Which of 8 crystals of four elements has a maximum zone-centre phonon frequency without LO shift of 710 cm⁻¹, within 20 cm⁻¹? We calculate the maximum zone-centre phonon frequency without LO shift one candidate at a time with PET-OMat-S in UPET.

Earlier calculations already provide the volume per atom for every candidate, listed here.

| candidate | structure | volume per atom (Å³) |
|---|---|---|
| La2CrAlO6 | R-3 | 11.7 |
| Ti2Al3RhRu4 | P4mm | 14.0 |
| ZrMoSiC | R3m | 14.6 |
| Pb4Te2SeS | P2/m | 31.9 |
| TiWSnTe6 | Cm | 29.1 |
| HfTi2NbO8 | C222 | 12.9 |
| VCrSiC | R3m | 11.1 |
| Ca2SnPbO6 | I4/m | 13.8 |

Earlier results for crystals of four elements show that those with a larger volume per atom mostly have a lower maximum zone-centre phonon frequency without LO shift. This guides the choice of candidates.

The first result, for ZrMoSiC, is 603 cm⁻¹. This is too low, so the next candidate has a smaller volume per atom: VCrSiC, with 11.1 Å³. It gives 710 cm⁻¹. The result is close enough to 710 cm⁻¹, and this crystal completes the search.